### Finding the strain along [0001] under uniaxial stress that gives Si5SnC6 (P3m1) the minimum direct gap we want

I searched for the strain along [0001] under uniaxial stress at which the minimum direct gap of Si5SnC6 (P3m1) is 2.32 eV, give or take 0.02 eV, using r2SCAN in GPAW. All structures had been relaxed beforehand with PBE. Only 0, +0.8, +1.6 and +2.4 % are available as settings for these runs.

I started at +0.8 %, which gave 2.72 eV. Too high, but with only one run I couldn't tell which way to move. A second run at 0 % gave 2.77 eV. Wrong direction. Going to the other side, at +1.6 %, gave 2.52 eV. A linear estimate from the last two runs gives about +2.88 %. Running at +2.4 %, the nearest setting available, gave 2.31 eV. This lands close enough to the target of 2.32 eV, and the search ended after four runs.